# Which of the crystals that contain hafnium comes closest to the wanted shortest interatomic distance

The goal is a crystal with a shortest interatomic distance of 2.060 Å, within 0.020 Å, from among 8 crystals that contain hafnium. Each candidate is computed separately using PBEsol in the unnamed plane-wave code.

Known values of mean atomic mass for the candidates are listed below.

| candidate | mean atomic mass (u) |
|---|---|
| Hf2SnC (P6_3/mmc) | 121.9 |
| SrHfO3 (cubic perovskite) | 62.8 |
| HfO2 (P4_2/nmc) | 70.2 |
| HfRu (CsCl type) | 139.8 |
| HfO2 (rutile) | 70.2 |
| HfSiSe (P4/nmm) | 95.2 |
| HfS2 (rutile) | 80.9 |
| HfSiO4 (I4_1/amd) | 45.1 |

Among crystals that contain hafnium, a higher mean atomic mass has mostly gone with a larger shortest interatomic distance in earlier results. The choice of candidates follows this.

The first candidate is HfSiSe. Its shortest interatomic distance comes out as 2.529 Å. This is too high, so a crystal with a lower mean atomic mass is next: SrHfO3, with 62.8 u. It gives 2.053 Å. The target was 2.060 Å. This crystal meets it within the tolerance, so the search stops here.